### Searching over thickness of a film with (100) faces for a target mean nearest-neighbour distance in Sc4AlN5 (C2/m)

Our question: at what thickness of a film with (100) faces does the mean nearest-neighbour distance of Sc4AlN5 (C2/m) reach 2.0459 Å, within 0.0070 Å? We answer it with PET-OMAD-S calculations in UPET. We can only run the calculation at a fixed set of settings. These are 4.5, 9, 13.5 and 18 Å.

The first run is at 18 Å. It gives 2.1059 Å. We started at the extreme setting. The value was too high. So we can only move in one direction, and 13.5 Å comes next. It gives 2.0864 Å. We moved toward the target but stopped short. The next run is at 9 Å, further on. The result is 2.0422 Å. This is close enough to the target of 2.0459 Å. We stop here.